The density of Mg3Sb2 (P-3m1) as a function of the share of Sb replaced by Bi

Which share of Sb replaced by Bi brings the density of Mg3Sb2 (P-3m1) to 5.535 g/cm³, within 0.090 g/cm³, was established by successive PET-OMAD-S calculations with UPET. Calculations are available only at 0, 25, 50, 75 and 100 %, so the search is confined to these settings.

The value obtained at 0 %, the starting point, is 4.089 g/cm³. With the first run placed at one end of the range of settings and its result too low, the remaining candidates all lay on one side, and the following run, at 50 %, gave 5.040 g/cm³. A straight line through the last two results reaches the target at about 76 %. The nearest available setting is 75 %, which gives 5.486 g/cm³. This meets the target: at 75 % the value is 5.486 g/cm³, reached after three runs.

A summary of every run described above, listed in chronological order, is provided in the table below.

| share replaced (%) | density (g/cm³) |
|---|---|
| 0 | 4.089 |
| 50 | 5.040 |
| 75 | 5.486 |